Finding a crystal with a chosen minimum direct gap among crystals that contain indium

This section searches 11 crystals that contain indium for a minimum direct gap of 0.42 eV within 0.05 eV. Each candidate is calculated in turn with PBEsol in Quantum ESPRESSO. The following table shows the formation energy of each candidate, taken from earlier calculations.

\begin{tabular}{lr}
\hline
candidate & formation energy (eV/atom) \\
\hline
Y6ScInN8 (P2/m) & -1.6323 \\
InSe (Pnnm) & -0.4696 \\
YInS2 (R3m) & -1.4257 \\
Ga3InN4 (P3m1) & -0.4131 \\
Sc3AlInN5 (Imm2) & -1.4201 \\
Ga2InN3 (C2/m) & -0.0088 \\
NbInPt (half-Heusler) & -0.4264 \\
K6InAuS4 (R-3) & -0.8165 \\
NbInS2O2 (P2\_1) & -1.4957 \\
NaIn2CuTe2Se2 (C2) & -0.4369 \\
LiInF4 (Pbcn) & -2.6922 \\
\hline
\end{tabular}

For crystals that contain indium, earlier results link a higher formation energy to a mostly smaller minimum direct gap, and the search relies on this link. We calculate NbInS2O2 first and obtain 1.76 eV. We continue with InSe, whose formation energy is higher at −0.4696 eV/atom, because the last result is too high. This yields 1.00 eV. The value exceeds the target, so we move to Ga2InN3, whose formation energy of −0.0088 eV/atom is higher. It gives 0.43 eV. The value lies within the tolerance, so this is the crystal in question and no further candidates need checking.